## Search for a target density among crystals that contain nitrogen

We search 8 crystals that contain nitrogen for a density of 5.4 g/cm³, allowing a tolerance of 0.2 g/cm³. Each candidate is treated individually with Quantum ESPRESSO at the PBEsol level.

Known values of mean atomic mass for the candidates are given below.

```
candidate,structure,mean atomic mass (u)
TiMo3N4,P2/m,48.97
ZrTaN2,P-6,75.05
Sc3In2N5,R-3m,43.45
HfTi2NbN4,P2/m,52.89
YSc6Ga3N10,Amm2,35.39
AlB3Sb2N2,P3m1,41.37
ScGaN2O8,P-4,22.56
YSc4Al2N7,Cm,30.05
```

The choice of the next candidate is informed by earlier results for crystals that contain nitrogen, in which the density tends to be higher where the mean atomic mass is higher.

The first candidate is ZrTaN2, with a calculated density of 10.3 g/cm³. The value lies above the target. The next candidate, Sc3In2N5, has a lower mean atomic mass of 43.45 u and gives 6.2 g/cm³. The linear estimate based on the preceding two results gives a mean atomic mass of roughly 37.28 u. We therefore calculate YSc6Ga3N10 (35.39 u), the closest remaining candidate, and obtain 5.3 g/cm³. This identifies the crystal sought, and no further candidates need to be examined.